Which of 10 sheets that contain tungsten has an ionisation energy of 6.7 eV, within 0.1 eV? The ionisation energy is calculated with r2SCAN+D3(BJ) in the unnamed code, one candidate at a time. The table lists the mean nearest-neighbour distance of every candidate, as known from earlier calculations.

```
candidate	form	mean nearest-neighbour distance (Å)
WSeS	single layer	2.4434
WMoTe2S2	2 layers	2.5059
HfW2O8	3 layers	1.7899
WMoSe2S2	3 layers	2.4432
WTeSe	2 layers	2.6005
WMoTe4	single layer	2.7204
WS2	single layer	2.4060
WMoO4	single layer	2.0185
Cu2WS4	3 layers	2.2505
WMo2S6	single layer	2.4013
```

Earlier results for sheets that contain tungsten show that those with a larger mean nearest-neighbour distance mostly have a lower ionisation energy. This guides the choice. The first candidate is WS2, with an ionisation energy of 5.9 eV. Too low. Next is Cu2WS4, whose mean nearest-neighbour distance is smaller (2.2505 Å). Result: 5.9 eV. Too low, hence WMoO4, with mean nearest-neighbour distance 2.0185 Å, which is smaller. It gives 6.7 eV. This is the crystal sought. The search took three runs.